The question here is at which biaxial strain in the (0001) plane the volume per atom of ZrNb3C4 (R-3m) reaches 11.4 Å³, within 0.1 Å³, and we answer it with PBE calculations in VASP. Keep in mind, though, that runs are possible at -3, -1.5, 0, +1.5 and +3 % and nowhere in between.

The first run is at +1.5 %, and it comes out at 11.9 Å³. The value so far is too high, and since stretching a crystal usually gives it more volume, the next setting to try is -1.5 %, which gives 11.4 Å³. This lands close enough to 11.4 Å³, so we are done after two runs.